Choosing the strain along [0001] under uniaxial stress that gives ScTe (NiAs type) its target basal-plane product of resistivity and mean free path

We seek the strain along [0001] under uniaxial stress at which ScTe (NiAs type) has a basal-plane product of resistivity and mean free path of 22.656 ×10⁻¹⁶ Ω m² (tolerance 0.300 ×10⁻¹⁶ Ω m²). The basal-plane product of resistivity and mean free path is calculated with PBEsol, using the unnamed plane-wave code. Restrict the search to -2.4, -1.2, 0, +1.2 and +2.4 %, since these are the only settings at which runs can be carried out.

The first run, at +2.4 %, gives 19.429 ×10⁻¹⁶ Ω m². Since the first run was already at an end of the range and came out too low, all remaining settings lie on one side. 0 % is next and gives 21.927 ×10⁻¹⁶ Ω m².

A straight line through the last two runs reaches the target at about -0.7 %. The nearest available setting is -1.2 %, which gives 23.262 ×10⁻¹⁶ Ω m². Between the neighbouring settings -1.2 % and 0 % the result passes 22.656 ×10⁻¹⁶ Ω m², but neither comes within the tolerance. The best available is -1.2 %, giving 23.262 ×10⁻¹⁶ Ω m². Drawing a straight line between the two results, the target would be reached at about -0.7 %.